A target substitution energy among point defects in crystals that contain titanium

The goal is to find, among 11 point defects in crystals that contain titanium, a crystal with a substitution energy of -1.0 eV. A deviation of 0.1 eV is accepted. The substitution energy of each candidate is computed separately with LDA in CP2K 2026.2.

The distance to the site's neighbours of each candidate is known from earlier calculations. The values are listed below.

\begin{tabular}{lrrr}
\hline
candidate & crystal structure & defect & mean distance to neighbours (Å) \\
\hline
TiSn2Se5S & P3m1 & Cl-doped, cell of 36 atoms & 2.7336 \\
TiMoTe2Se2 & P3m1 & As-doped, cell of 24 atoms & 2.4662 \\
TiO2 & P4\_2/mnm & In-doped, +1.2\% biaxial strain in the (001) plane, cell of 24 atoms & 2.1243 \\
TiSn2S6 & C2/m & Bi-doped, cell of 27 atoms & 2.7177 \\
Ti2Se3S & P3m1 & Te-doped, cell of 24 atoms & 2.7218 \\
Ti2Pb2P3F3 & Pmmm & C-doped, cell of 30 atoms & 1.9617 \\
TiSnSeS3 & P3m1 & Zr-doped, cell of 24 atoms & 2.5284 \\
TiMoSeS3 & P3m1 & As-doped, cell of 24 atoms & 2.5843 \\
TiSnS4 & P-3m1 & As-doped, −1.2\% biaxial strain in the (0001) plane, cell of 24 atoms & 2.5612 \\
TiMoTe2S2 & P-6m2 & P-doped, cell of 24 atoms & 2.4461 \\
TiSnSe4 & P2/m & Bi-doped, cell of 24 atoms & 2.8370 \\
\hline
\end{tabular}

Within point defects in crystals that contain titanium, the distances to the site's neighbours and substitution energies from earlier results mostly move in opposite directions. A larger distance to the site's neighbours thus points to a lower substitution energy. This guides which candidate is tried next.

1. The first candidate is As-doped TiSnS4. Its substitution energy comes out as 2.0 eV.
2. The target is lower than this result. A candidate with a larger distance to the site's neighbours is therefore chosen. Cl-doped TiSn2Se5S, at 2.7336 Å, gives -1.0 eV.

The tolerance is met by this crystal. The search took two runs in total.